Our task is to locate the pressure that brings the lattice parameter a of KI (rock salt) to 6.86 Å, within 0.02 Å, by means of PBEsol calculations in VASP. The admissible settings for a run are 0, 1, 2, 3 and 4 GPa. No other values can be treated.

At 0 GPa, the initial run gives 7.01 Å.

We know from physics that pressure usually shortens the lattice parameters. With the present value too high, the appropriate next setting is 1 GPa, and the calculation there gives 6.85 Å.

The result is within the tolerance, so the target of 6.86 Å is met and no further runs are needed.

An interpolation between the runs places the exact value 6.86 Å at roughly 0.94 GPa.